### Crystals that contain lead: search for a prescribed minimum direct gap

From a set of 17 crystals that contain lead, a crystal with a minimum direct gap of 4.78 eV is sought, with a tolerance of 0.09 eV. The minimum direct gap is computed for one candidate at a time using r2SCAN+rVV10 in the unnamed code. The following table lists the candidates and their known mean atomic mass.

```
candidate                  mean atomic mass (u)
CdPbO2 (P4mm)                                88
ZrTi2Pb3O9 (P-3m1)                           64
PbBr2 (P3m1)                                122
Sr2HfPbO6 (Fm-3m)                            66
ZrGePb2O6 (Amm2)                             67
PbSbS2Br (C2/m)                              95
Pb3I5Br (P3m1)                              148
HfPbO3 (cubic perovskite)                    87
BaSn2PbO6 (P4/mmm)                           68
HfAl2PbO6 (P4/mmm)                           54
PbZrO3 (P4mm)                                69
ZrTiPb2O6 (Fm-3m)                            65
CaHf2PbO6 (P4/mmm)                           70
SiPbO3 (Cmcm)                                57
PbSO4 (Pmn2_1)                               51
ScPbAsBr2 (P-6m2)                            97
MoPbO4 (I4_1/a)                              61
```

The selection of candidates is guided by earlier results for crystals that contain lead, in which a higher mean atomic mass mostly goes with a smaller minimum direct gap.

For SiPbO3, the first crystal considered, the calculation gives 1.46 eV. The value lies below the target. The search therefore moves to PbSO4, whose mean atomic mass of 51 u is lower, and obtains 4.73 eV. This crystal is therefore the one sought, and the search ends after two runs.